# Choosing the pressure that gives Mg2FeH6 (Fm-3m) its target shear modulus

Task: determine the pressure for which the shear modulus of Mg2FeH6 (Fm-3m) equals 93.7 GPa to within 1.0 GPa, using PBEsol calculations in VASP. The runs are restricted to 0, 5, 10 and 20 GPa, and no other settings are available.

We start at 0 GPa and obtain 65.2 GPa. Since the first run was already at an end of the range and came out too low, all remaining settings lie on one side. 5 GPa is next and gives 73.5 GPa.

Linearly, the target would lie at about 17.2 GPa. The closest setting available is 20 GPa. It gives 93.8 GPa. That lies within the tolerance, and the search is complete after three runs.